The biaxial strain in the (11-20) plane at which the minimum direct gap of AlGaInN3 (P3m1) reaches 1.86 eV within 0.02 eV is sought. It is determined by PBEsol calculations with FLEUR MaX-R8.1. All structures had been relaxed with PBE before the values were calculated. Runs are restricted to -1.5, -0.75, 0, +0.75 and +1.5 %, and no other settings can be used.

The first run, at 0 %, gives 1.72 eV. The value is too low. To find which way to go, a run at +1.5 % is made, giving 1.40 eV. Linear estimation from the last two runs gives about -0.66 %. The run is made at -0.75 %, the closest available, with the result 1.82 eV. Since the target has not yet been reached in this direction, -1.5 % is taken next, with the result 1.92 eV. The target of 1.86 eV is bracketed by the adjacent settings -1.5 % and -0.75 %, neither of which is close enough. The best available result is therefore 1.82 eV, from -0.75 %. A straight line between the two results reaches 1.86 eV at approximately -1.05 %.